The aim of this part of the work was to locate the share of Hg replaced by Zn for which the lattice parameter b of Cd4Hg2Se5S (Cm) equals 8.27 Å within a tolerance of 0.01 Å. The calculations were carried out with r2SCAN in the unnamed code. Since runs are possible only at 0, 25, 50, 75 and 100 %, the answer is restricted to these values.

At 25 %, the initial run gives 8.22 Å.

With the value below the target and only one run available, we probed the dependence with a calculation at 50 %, which gives 8.15 Å.

The straight line defined by the last two results crosses the target at approximately 7 %, so the next run was made at 0 %, the nearest available setting. It yields 8.27 Å.

This is close enough to the target of 8.27 Å to fall within the tolerance, which ended the search.

The table below lists all of the runs described above in the order in which they were performed.

```
share replaced (%)  b (Å)
25                   8.22
50                   8.15
0                    8.27
```